Locating a prescribed band gap within a set of crystals that contain chromium

We seek a crystal with a band gap of 2.73 eV, within 0.20 eV, among 11 crystals that contain chromium. Each candidate is calculated in turn with HSE06, using VASP 6.6.1. Before these calculations, all structures had been relaxed with PBE.

For each candidate the mean atomic mass is known in advance, as listed below.

```
candidate  structure  mean atomic mass (u)
Cr2InBiO6         R3                    52
LiCrO2          C2/m                    23
K2MgCrF6      I4/mmm                    27
Nb2CrWN4       P-3m1                    60
CrSe        wurtzite                    65
CuCrO2          C2/m                    37
LuCrO3          R-3c                    55
K3LiCr2O8      P-3m1                    25
CrSe       NiAs type                    65
VCrO4           Cmcm                    28
KCrF3           C2/m                    30
```

In crystals that contain chromium, the band gap and the mean atomic mass have mostly varied in opposite directions in earlier results. The search relies on this tendency when choosing candidates.

First, K2MgCrF6 is examined. Its band gap is 4.42 eV.

The result is above the target. Moving to a higher mean atomic mass leads to CuCrO2, whose mean atomic mass is 37 u. The calculation gives 3.11 eV.

The value exceeds the target, so the search moves to a higher mean atomic mass. The next candidate, Cr2InBiO6, has 52 u. It yields 2.86 eV.

This crystal is therefore the one sought, and the search ends.